The aim here is to find the share of Cl replaced by Br that gives NaCl (rock salt) a density of 2.8 g/cm³, within 0.1 g/cm³. All runs use PBEsol, in VASP. Runs are available only at 0, 25, 50, 75 and 100 %.

The first run, at 75 %, gives 3.1 g/cm³.
This lies above the target. To find the direction, a second run is made at 100 %. The result is 3.3 g/cm³.
Moving this way made the value worse. So 50 %, on the other side, is tried next. It gives 2.8 g/cm³.
This is within the tolerance. The search ends here.